Which pressure sets the lattice parameter c of NiRuSi4 (R-3m) to a given value

The aim is the pressure at which NiRuSi4 (R-3m) has a lattice parameter c of 19.2319 Å (tolerance 0.0100 Å). Runs were done with PBEsol in GPAW. There are no runs outside 0, 2, 4 and 8 GPa, so intermediate settings cannot be checked.

A first run at 0 GPa yields 19.4265 Å.

Current result: too high. Pressure usually shortens the lattice parameters, so the correction points one way, and 4 GPa is the next run. It gives 19.3291 Å.

A straight line through the last two runs hits the target at about 8.0 GPa. The nearest available setting is 8 GPa, which gives 19.2358 Å.

That is close enough to 19.2319 Å to be within the tolerance, so no further runs are needed.